Finding the shear strain between [11-20] and [1-100] that gives HC (P-3m1) its desired minimum direct gap

Calculations with PBE+D3(BJ), performed in VASP 6.6.1, are used to locate the shear strain between [11-20] and [1-100] at which HC (P-3m1) has a minimum direct gap of 3.68 eV, within 0.01 eV. Within this study, a crystal can be computed at 0, +1.5, +3 and +4.5 % only.

A first calculation at 0 % yields 3.75 eV. With the extreme setting of the first run giving too high a result, every remaining candidate lay on a single side of it. Of these, +1.5 % was tried next, and the calculation returned 3.68 eV. With 3.68 eV at +1.5 %, the target of 3.68 eV is reached, and two runs have been made in total.